At which share of Ga replaced by In does the lattice parameter c of Al2Ga3N5 (Cm) come to 8.03 Å, within 0.03 Å? We answer this with PBEsol runs in VASP 6.6.1. We can run the calculations only at 0, 33.3, 66.7 and 100 %.

The run at 33.3 % gives 7.88 Å. Below target, direction unknown. Second run at 66.7 %: 8.04 Å. That lies close enough to 8.03 Å, and the search ends after two runs.